Finding a crystal with a wanted product of resistivity and mean free path among crystals of space group P-3m1 that contain carbon

Goal of this workflow: among 10 crystals of space group P-3m1 that contain carbon, find one whose product of resistivity and mean free path is within 0.7 ×10⁻¹⁶ Ω m² of 10.5 ×10⁻¹⁶ Ω m². The candidates are calculated one at a time in VASP 6.6.1 at the PBE level. Earlier calculations give the volume per atom of all candidates, collected in the following table.

```
candidate  volume per atom (Å³)
ZrNb2CN2                 11.401
TiTa2C3                  10.908
HfTa2C3                  11.616
Zr2HfC3                  12.889
HfNb2CN2                 11.301
HfTaC2                   12.500
Zr2CrCN2                 11.307
TiNb2CN2                 10.583
Hf2TiC3                  11.785
Ti2CrCN2                  9.525
```

Earlier results for crystals of space group P-3m1 that contain carbon show that those with a larger volume per atom mostly have a larger product of resistivity and mean free path. This guides which candidate to try next.

The first candidate is ZrNb2CN2, and its product of resistivity and mean free path comes out at 7.8 ×10⁻¹⁶ Ω m². The result is below the target. Next is Hf2TiC3, whose volume per atom is larger at 11.785 Å³, and it comes out at 25.7 ×10⁻¹⁶ Ω m². We need to come down, so we try HfTa2C3, whose volume per atom of 11.616 Å³ is smaller. The calculation gives 10.8 ×10⁻¹⁶ Ω m². That matches 10.5 ×10⁻¹⁶ Ω m² within the tolerance, so this crystal is the one, found after three runs.